## Selenium-doped crystals: screening by substitution energy

Search among 16 selenium-doped crystals for one with a substitution energy of 11.8 eV, with a tolerance of 0.2 eV. The substitution energy of each candidate is calculated in turn, with PET-OMat-S in UPET.

Previous calculations give these distances to the site's neighbours for the candidates.

| candidate | crystal structure | defect | mean distance to neighbours (Å) |
|---|---|---|---|
| GaAs | zinc blende | Se-doped, cell of 32 atoms | 2.605 |
| CdSnSbP | R3m | Se-doped, cell of 28 atoms | 2.793 |
| Ge2PBr | – | Se-doped, sheet, cell of 32 atoms | 2.472 |
| Ga3Sb2As | P3m1 | Se-doped, cell of 24 atoms | 2.680 |
| Ga3InP4 | R3m | Se-doped, cell of 32 atoms | 2.580 |
| GeSnTeS | R3m | Se-doped, cell of 28 atoms | 2.656 |
| Zr2Ge2PCl | P4mm | Se-doped, cell of 24 atoms | 2.839 |
| LiCl | Immm | Se-doped, +1.5% biaxial strain in the (110) plane, cell of 54 atoms | 2.478 |
| BC2N | Pmm2 | Se-doped, cell of 32 atoms | 1.905 |
| CdGeAsP | R3m | Se-doped, cell of 28 atoms | 2.620 |
| FeP | Pnma | Se-doped, +4.5% biaxial strain in the (001) plane, cell of 32 atoms | 2.396 |
| Ni3Sn2S2 | R-3m | Se-doped, cell of 28 atoms | 2.319 |
| SrLiSb | Pnma | Se-doped, cell of 24 atoms | 3.288 |
| GeBi2Te2S2 | – | Se-doped, sheet, cell of 28 atoms | 3.073 |
| AlInSbAs | R3m | Se-doped, cell of 28 atoms | 2.752 |
| S | P3_121 | Se-doped, cell of 27 atoms | 2.234 |

Earlier results for selenium-doped crystals show that those with a larger distance to the site's neighbours mostly have a lower substitution energy. This guides the choice among the candidates. First candidate: Se-doped LiCl, with a substitution energy of 3.0 eV. Since this falls short, a candidate with a smaller distance to the site's neighbours is chosen: Se-doped BC2N (1.905 Å), which returns 11.8 eV. Close enough to 11.8 eV. This crystal is the one, found after two runs.